At what share of W replaced by Mo does WO3 (P6/mmm) get a mean nearest-neighbour distance of 1.9311 Å, within 0.0010 Å? Calculations with PET-OMat-S in UPET 0.3.1 answer that. As for the grid, it covers 0, 33.3, 66.7 and 100 % and nothing in between, since no other settings could be run.

First try: 100 %, which gives 1.9091 Å. With the first run at the end of the range already too low, the search could only move one way. Running 66.7 % gave 1.9124 Å. Since the change was in the right direction but too small, 33.3 % comes next, with 1.9197 Å. That moved the right way but not far enough, so the next run is at 0 %, further on. It gives 1.9309 Å. With that, the target is met within tolerance and no further runs are needed.